Screening crystals of space group C2/m for a chosen mean nearest-neighbour distance

The question here is which of 11 crystals of space group C2/m has a mean nearest-neighbour distance of 1.9167 Å, within 0.0100 Å. We calculate the mean nearest-neighbour distance one candidate at a time with PBEsol in the unnamed plane-wave code.

To guide the choice we have the mean atomic mass for all candidates, as listed here.

| candidate | mean atomic mass (u) |
|---|---|
| Sr4TiSnO8 | 46.07 |
| NbV3O8 | 31.14 |
| ZrW3N4 | 87.35 |
| ZrHfTi4N6 | 45.44 |
| MgC2 | 16.11 |
| Li2CeYSe4 | 69.85 |
| Cr2GaAuO4 | 54.34 |
| TiNbCN | 41.70 |
| LiGaCo2O4 | 32.32 |
| ZrHfTi2N4 | 52.68 |
| Ti3VO8 | 26.88 |

For crystals of space group C2/m, earlier results suggest that a higher mean atomic mass mostly goes with a larger mean nearest-neighbour distance. That tells us which candidate to try.

The first candidate is MgC2, which gives 1.5742 Å. As the result falls short of the target, ZrHfTi4N6, with a higher mean atomic mass of 45.44 u, is calculated next and gives 2.1410 Å. Linearly, the last two results point to a mean atomic mass near 33.83 u. The closest candidate still open is LiGaCo2O4 at 32.32 u, which gives 1.9307 Å. A straight line through the last two results puts the target at a mean atomic mass of about 31.45 u. Of the crystals left, NbV3O8 comes closest with 31.14 u, and it gives 1.9352 Å. That went the wrong way: NbV3O8 took us away from the target. The mean atomic mass is only a rough guide. With the value too high, Ti3VO8 follows, with a lower mean atomic mass of 26.88 u. It yields 1.9206 Å. So this crystal is the one we wanted, and we are done.